Finding the share of S replaced by Te that gives CuInS2 (I-42d) a desired band gap

At which share of S replaced by Te does the band gap of CuInS2 (I-42d) come to 1.032 eV, within 0.002 eV? We settle this by calculations with HSE06 in VASP. Calculations are available only at the following settings: 0, 25, 50, 75 and 100 %.

A first calculation at 50 % yields 1.116 eV. The value is above the target, but a single run does not show the direction, so we try 25 % next and obtain 1.191 eV. Drawing a straight line through the two most recent results, the target lies at roughly 78 %. At the nearest setting, 75 %, the result is 1.031 eV. Since this agrees with 1.032 eV within the tolerance, the search is complete after three runs.